The pressure is sought at which the volume per atom of Mg2ZnCdO4 (P3m1) reaches 12.34 Å³, within 0.03 Å³. This is answered by calculations with LDA in VASP 6.6.1. Runs are possible only at 0, 1.5, 3 and 6 GPa.

First, 0 GPa is tried. It gives 12.47 Å³.

The present value is too high. The side to search is set by a known relation: pressure lowers the volume per atom. Accordingly 1.5 GPa is used. It yields 12.33 Å³. This is within the tolerance, and the search ends.